We have 14 crystals that contain phosphorus and want the one whose density is 2.94 g/cm³, give or take 0.10 g/cm³. Using PET-MAD-S 1.6 in UPET, we compute the density candidate by candidate. The mean atomic mass is already known for every candidate, as listed below.

```json
[
  {"candidate": "MoAsP (Cm)", "mean atomic mass (u)": 67},
  {"candidate": "Ga3AsPN (P3m1)", "mean atomic mass (u)": 55},
  {"candidate": "CaZn2AsP (P2/m)", "mean atomic mass (u)": 55},
  {"candidate": "VMnP2 (Pmn2_1)", "mean atomic mass (u)": 42},
  {"candidate": "ZnSiP2 (R3m)", "mean atomic mass (u)": 39},
  {"candidate": "Mg3SbAsP4 (P-43m)", "mean atomic mass (u)": 44},
  {"candidate": "GaIn2B3P3N3 (P31m)", "mean atomic mass (u)": 39},
  {"candidate": "Ga4P3N (R3m)", "mean atomic mass (u)": 48},
  {"candidate": "ZnSiSbP (R3m)", "mean atomic mass (u)": 62},
  {"candidate": "Na3Sc3Ag6AsP5 (P3)", "mean atomic mass (u)": 60},
  {"candidate": "Ca3Ag3SbP2 (P-62m)", "mean atomic mass (u)": 70},
  {"candidate": "CdSnBiP (R3m)", "mean atomic mass (u)": 118},
  {"candidate": "Al2GaP3 (P3m1)", "mean atomic mass (u)": 36},
  {"candidate": "B3As2P (Imm2)", "mean atomic mass (u)": 36}
]
```

Earlier results give a guide for crystals that contain phosphorus: when the mean atomic mass is higher, the density is mostly higher as well.

First up is VMnP2, with a density of 5.72 g/cm³. Too high, so we move to a lower mean atomic mass and try Al2GaP3 (36 u), which gives 2.93 g/cm³. Close enough to 2.94 g/cm³. This crystal is the one we were after.